We looked among 12 films with (11-20) faces for one whose ionisation energy came to 5.1 eV, within 0.1 eV, calculating one candidate after another with PBE in SIESTA 5.4.2. The structures used here had first been relaxed with PBEsol. The band gap of the candidates had been calculated before, and the values appear in the table below.

```
candidate,crystal structure,film,band gap (eV)
MgHgTeSe(11-20),R3m,4.4 Å,2.186
In3Sb2As(11-20),P3m1,6.8 Å,0.292
HfZnO3(11-20),R3c,5.3 Å,2.937
GaAlAs2(11-20),R3m,12.0 Å,0.989
MgZn2CdS4(11-20),P3m1,7.8 Å,2.847
CdSiTeC(11-20),P3m1,3.9 Å,1.519
LaAlH6(11-20),R-3m,12.9 Å,2.269
InBP2(11-20),R3m,3.6 Å,1.211
MgZnTe2(11-20),R3m,8.8 Å,2.413
GaInS3(11-20),R3c,6.4 Å,1.152
GeSn(11-20),P3m1,"8.6 Å, H-capped",0.734
AlGa2SbP2(11-20),–,"8 Å, Sb at the surface",0.916
```

For films with (11-20) faces, earlier results suggested that a larger band gap usually meant a higher ionisation energy, so the search followed that lead. The first candidate was MgHgTeSe(11-20), with an ionisation energy of 5.6 eV. The value was too high, pointing to a smaller band gap. The next candidate, CdSiTeC(11-20) with 1.519 eV, gave 5.1 eV. With that result, the search had found its crystal after two runs.